The question is at which strain along [100] under uniaxial stress the transverse strain of NiGe (Pnma) comes to 0.254 %, within 0.060 %. It was answered by calculations with PBEsol using GPAW. Runs are restricted to the settings -1.6, -0.8, +0.8 and +1.6 %.

The calculation at +0.8 %, the first of the series, gave −0.302 %. Because a crystal that is stretched in one direction usually shrinks across it, a value that is too low indicates on which side the next setting should lie. Accordingly, −1.6 % was tried, with a result of 0.594 %. According to a straight line through the two latest results, the target lies at about −0.69 %. At −0.8 %, the nearest possible setting, 0.281 % was obtained. This lies within the tolerance, and the search was ended after three runs.